## An ionisation energy target and a screen of films that contain oxygen

To find a crystal among 14 films that contain oxygen with an ionisation energy of 7.49 eV (within 0.20 eV), I calculated candidates one at a time using PBEsol in CP2K 2026.2. Structures came from an earlier relaxation with HSE06.

Earlier calculations give the band gap of every candidate, listed below.

```
candidate        crystal structure    film  band gap (eV)
MgGeO3(10-11)                  R-3  16.4 Å          2.595
NbGaO4(001)                   P2/c   9.9 Å          2.597
Sc6TeO12(10-11)                R-3  11.8 Å          2.967
Ba2Cu2O3(100)                 C2/m  19.4 Å          1.674
SrZnO2(010)                   Pnma   5.0 Å          1.137
TeO2(100)               P2_12_12_1   6.4 Å          2.568
Ca2Ge3O8(110)                 C2/m  10.3 Å          3.025
LaTaO4(110)                 Cmc2_1   3.8 Å          4.199
Mg2V2O7(110)                  C2/m  15.1 Å          2.829
Ba2Sn3O8(110)                 C2/m   5.7 Å          1.948
Sr3SiO(100)                   Pnma   3.5 Å          0.148
LaNbO4(110)                   C2/c  14.6 Å          4.013
HfO2(100)                   P2_1/c   5.0 Å          3.706
Ba3MoO6(010)                  C2/m   6.0 Å          2.635
```

To pick the next candidate, it helps that earlier results for films that contain oxygen show the ionisation energy mostly rising with the band gap: a larger band gap tends to mean a higher ionisation energy.

1. For SrZnO2(010), the first candidate, the calculation gives 4.10 eV.
2. To bring the value up, HfO2(100) is next, as its band gap is larger (3.706 eV). The result is 7.57 eV.

This crystal matches 7.49 eV within tolerance, which ends the search.